## The volume per atom of crystals that contain chlorine: locating a chosen value

To find which of 10 crystals that contain chlorine reaches a volume per atom of 43.31 Å³ within 0.50 Å³, calculations with vdW-DF-cx in SIESTA are made candidate by candidate.

Already known for each candidate is the mean atomic mass, given in the following table.

```
candidate	structure	mean atomic mass (u)
Rb2WCl6	Fm-3m	63.05
Cs3BrCl2	Immm	91.59
K4ZnHgCl8	Pm	50.43
AgSbCl4	C2/m	61.91
Cs2AgAsCl6	Fm-3m	66.13
Cs2SnCl6	Fm-3m	66.36
TiBN2Cl	I-4m2	24.43
AlAgPCl	R3m	50.32
VSbCl	P3m1	69.38
Cs2InAgCl6	Fm-3m	70.12
```

Earlier results for crystals that contain chlorine show that those with a higher mean atomic mass mostly have a larger volume per atom, which guides the choice among these candidates.

Calculated first, AlAgPCl gives 19.39 Å³. With the result below the target, Cs3BrCl2 is chosen for its higher mean atomic mass of 91.59 u. It gives 43.65 Å³. The crystal thus meets the target within the tolerance, and the search ended.